At what strain along [001] under uniaxial stress does the transverse strain of Ta2NbW2C5 (C2/m) reach -0.447 % within 0.040 %? Runs with r2SCAN in VASP 6.6.1 settle this. Calculations are available only at -1.5, -0.75, +0.75 and +1.5 %, so the answer must be chosen from these settings.

The search begins at -0.75 % with a value of 0.224 %. The value so far is too high. Since a crystal that is stretched in one direction usually shrinks across it, the next run uses +0.75 %, which gives -0.224 %. A linear estimate places the target at about +1.50 %. At +1.5 %, the nearest available setting, the result is -0.444 %. With this result inside the tolerance, the search stops.